Search among crystals of space group Pmm2 for a target density

A density of 6.735 g/cm³, to within 0.200 g/cm³, is the aim of a search among 10 crystals of space group Pmm2. Candidates are calculated one at a time with PBEsol in VASP 6.6.1. Known values of the mean atomic mass are given for all candidates in the following table.

\begin{tabular}{lr}
\hline
candidate & mean atomic mass (u) \\
\hline
AlCuSn2O6 & 42 \\
Mg3Zn4InPt4 & 102 \\
ScZr2AuO6 & 52 \\
Ni3Cu3Sb2 & 76 \\
Nb4Zn3Ga6Si3 & 67 \\
MnCoNiPt & 92 \\
HfCrN2 & 65 \\
ZnCd3Cu4Ag4 & 91 \\
LaPt2GeAs & 135 \\
Ba2TiSnO6 & 54 \\
\hline
\end{tabular}

Among crystals of space group Pmm2, a higher density is mostly seen where the mean atomic mass is higher, according to earlier results. This guides the selection. A density of 11.721 g/cm³ is obtained for the first candidate, LaPt2GeAs. As the value is too high, Ni3Cu3Sb2 is calculated next, its mean atomic mass being lower at 76 u. The result is 9.595 g/cm³. This is too high, so a crystal with a lower mean atomic mass is taken next: AlCuSn2O6, with 42 u. It gives 6.061 g/cm³. With a straight line through the last two results, the target is placed at a mean atomic mass of about 48 u. Of the candidates left, ScZr2AuO6 is nearest, at 52 u, and the result is 6.152 g/cm³. The result falls short of the target, and a candidate with a higher mean atomic mass is therefore chosen, namely Ba2TiSnO6 (54 u). It yields 6.605 g/cm³. This crystal is therefore the one sought, and the search is ended.